Here is how I searched 10 crystals of space group R3m for a basal-plane lattice thermal conductivity at 300 K of 15.62 W/(m K), to within 3.00 W/(m K). Each candidate was calculated separately with PET-MAD-S 1.6 in UPET 0.3.1. Here is the Debye temperature for each candidate, taken from earlier calculations:

| candidate | elastic Debye temperature (K) |
|---|---|
| Al2GaIn2N5 | 552.82 |
| B5SbAsP3 | 756.65 |
| In7Sb2As4P | 223.17 |
| GaIn6Sb7 | 201.62 |
| GeTe | 218.59 |
| GaIn6P7 | 296.62 |
| AlIn4As2P3 | 285.38 |
| Zn5Cd2S7 | 295.37 |
| GaIn6As7 | 237.46 |
| ScInN2 | 414.26 |

Earlier results for crystals of space group R3m show that those with a higher Debye temperature mostly have a higher basal-plane lattice thermal conductivity at 300 K, so I used that to guide my choice.

For GeTe, my first calculation, I got 5.03 W/(m K).

That was too low. I tried GaIn6As7 next, with a Debye temperature of 237.46 K, which is higher, and found 15.14 W/(m K).

So this is the crystal I was looking for, and I stopped after two runs.